Calculations with PET-OMAD-S in UPET 0.3.1 were run one candidate at a time to find which of 12 crystals of three elements had a maximum zone-centre phonon frequency without LO shift of 520.53 cm⁻¹, within 20.00 cm⁻¹.

Before the search, the mean atomic mass of every candidate was already known. The values are listed here.

```
candidate  structure  mean atomic mass (u)
Ta2VN3         P-6m2                  75.8
MoSiC2         P-4m2                  37.0
HfTi2C3       I4/mmm                  51.7
ZnCdPt2       P4/mmm                 142.0
NaNO3           R-3c                  17.0
Zr2TaGe2      P4/mbm                 101.7
LaScSi        I4/mmm                  70.7
Cd2SeS          P3m1                  84.0
In2CS            R3m                  68.4
CdCuS2          C2/m                  60.0
Ga4BAs5          R3m                  66.4
SrAl2Ag2      I4/mmm                  71.5
```

The choice of the next candidate followed earlier results for crystals of three elements, in which a higher mean atomic mass was mostly accompanied by a lower maximum zone-centre phonon frequency without LO shift. We started with HfTi2C3, which gave 680.86 cm⁻¹. That was too high, so a crystal with a higher mean atomic mass came next: Ga4BAs5, whose mean atomic mass was 66.4 u. It gave 619.11 cm⁻¹. The last two results, joined by a straight line, suggested a mean atomic mass of about 89.9 u. The next run was therefore for Cd2SeS, at 84.0 u, and gave 261.11 cm⁻¹. From the last two results, a linear estimate pointed to a mean atomic mass of about 71.2 u. Among the remaining candidates, SrAl2Ag2 was closest, with 71.5 u, and its result was 309.76 cm⁻¹. That was too low, so a crystal with a lower mean atomic mass came next: In2CS, whose mean atomic mass was 68.4 u. It gave 523.64 cm⁻¹. With this result close enough to 520.53 cm⁻¹, the search among the crystals was complete.